The aim is to find, among 8 crystals of space group Cmmm, one with a Young's modulus of 37 GPa (tolerance 5 GPa). Candidates are calculated one by one using SevenNet-0 in SevenNet. Values of volume per atom from earlier calculations are listed for every candidate below.

```
candidate  volume per atom (Å³)
NbSO                     15.771
Zr2VW3                   17.627
ZrHfS2O2                 17.252
Fe7CoPt8                 13.852
BaSrAl8                  23.115
Sc2GaInN4                11.537
Fe3Ni2Pt                 11.984
In2CuAu                  21.511
```

Among crystals of space group Cmmm, a larger volume per atom has mostly gone with a lower Young's modulus in earlier results. The search used this as a guide.

First candidate: Zr2VW3, 77 GPa. As the result exceeds the target, the next candidate has a larger volume per atom. In2CuAu (21.511 Å³) yields 38 GPa. The result for In2CuAu, 38 GPa, satisfies the target, and the search ends after two runs.